We calculate the band gap of 11 crystals of space group Cm one by one with rSCAN in VASP until one lands within 0.050 eV of 0.227 eV. The crystal structures come from an earlier relaxation with PBEsol. We have the mean atomic mass for all candidates in advance, as listed here.

| candidate | mean atomic mass (u) |
|---|---|
| YSc3InN5 | 40.9 |
| AlGa3In2As6 | 76.3 |
| Al3NiCu3 | 47.2 |
| TaWCN | 97.7 |
| TiNb2VS8 | 45.1 |
| Sb4Te3Se3 | 110.7 |
| YSc4In2N7 | 42.6 |
| ScGa3O6 | 35.0 |
| InSn2SbSe5 | 96.5 |
| Al2Ga5InSb8 | 93.2 |
| Tl3Cu5O4 | 82.9 |

For crystals of space group Cm, earlier results link a higher mean atomic mass to a smaller band gap in most cases, and the search follows this trend.

We start with TaWCN, which gives 0.000 eV. Below target. Next comes Al2Ga5InSb8, with a lower mean atomic mass (93.2 u), and the result is 0.258 eV. The result lies within the tolerance, so this is the crystal we look for, found after two runs.